At what share of S replaced by O does the volume per atom of CaS (rock salt) come to 15.98 Å³, within a tolerance of 0.40 Å³? Calculations with PBEsol in VASP are used to find out. Calculations for this entry are available only at 0, 25, 50, 75 and 100 %.

Starting at 25 %, the calculation gives 20.57 Å³. This is too high, and since a single run does not show which way to go, a second one is made at 50 %, giving 18.50 Å³. Taking a straight line through the previous two runs, the target falls at about 80 %, and the closest setting that can be used, 75 %, produces 16.19 Å³. With this the result falls inside the tolerance, so no further runs are needed.

The following table gathers all of these runs in the order in which they were carried out.

```
share replaced (%)  volume per atom (Å³)
25                                 20.57
50                                 18.50
75                                 16.19
```